Search over the pressure for PbS (rock salt), target volume per atom 24.56 Å³, tolerance 0.08 Å³. Method PBEsol, program VASP. Runs can be set up at 0, 1, 2, 3 and 4 GPa. Intermediate settings are not possible.

First run at 1 GPa: 25.30 Å³. So far the value is too high. The next run uses 2 GPa, chosen because pressure lowers the volume per atom. It gives 24.92 Å³. A linear estimate gives about 2.9 GPa. Run at 3 GPa, nearest possible: 24.54 Å³. Search complete after three runs: 3 GPa, with 24.54 Å³.